Sought: a crystal among 11 crystals of space group P6_3mc whose mean nearest-neighbour distance is 2.656 Å, within 0.020 Å. The mean nearest-neighbour distance is obtained with PET-MAD-S 1.6 in UPET 0.3.1, for one candidate at a time. The following table gives the known mean atomic mass of each candidate.

```
candidate  mean atomic mass (u)
LiAlPF                       21
Ge3Sn                        84
LiAlPBr                      36
SiGe2Sn                      73
TiTaC2                       63
LuPdGe                      118
ZnHgSe2                     106
LuAuGe                      148
TiC                          30
TiAlWC                       68
LiAlPCl                      25
```

Earlier results for crystals of space group P6_3mc show that those with a higher mean atomic mass mostly have a larger mean nearest-neighbour distance. This was used to guide the choice of candidates.

First, TiTaC2 is calculated, giving a mean nearest-neighbour distance of 2.074 Å. With the result too low, LuAuGe is taken next, as its mean atomic mass of 148 u is higher. It gives 2.704 Å. With the result too high, ZnHgSe2 is taken next, as its mean atomic mass of 106 u is lower. It gives 2.514 Å. The last value lies below the target. Moving to a higher mean atomic mass, LuPdGe (118 u) is calculated, and 2.665 Å is obtained. The target 2.656 Å is thereby met, so this crystal was taken as the one looked for.